The aim is a minimum direct gap of 4.119 eV for Zr3HfO8 (Amm2), within 0.010 eV, by changing the biaxial strain in the (001) plane. Each setting was calculated with PBEsol, using SIESTA 5.4.2. For the crystal structures, a relaxation with another method, PBE, was done first. One thing to be aware of is that the setting cannot be varied freely. Runs are possible at -3, -2, -1 and 0 % and at no other values.

A first run at −3 % gives 4.328 eV.

Starting at an extreme setting has a useful consequence here: the value was too high, so every remaining candidate lies on the same side. The next run used −1 % and returned 4.194 eV.

If the value changed linearly, the target would be reached near +0.1 %. So the next run is at 0 %, the nearest setting available, giving 4.125 eV.

This is close enough to the target of 4.119 eV, and the search ends after three runs.